We want to know at which share of Si replaced by C the mean nearest-neighbour distance of Si3Ge (P-4m2) comes to 1.7352 Å, allowing a deviation of 0.0080 Å. Calculations with PBEsol in VASP give the answer. Calculations are available at 0, 33.3, 50, 83.3 and 100 % and at no other settings.

At 0 %, the first run gives a value of 2.3677 Å. The first run was made at an extreme setting, and the result was above the target. This leaves settings on one side only. We therefore try 33.3 % next and obtain 2.0560 Å. A linear estimate from the last two runs puts the target near 68 %. The nearest setting we can use is 83.3 %. It gives 1.7342 Å. Since this is close enough to 1.7352 Å, the search is complete.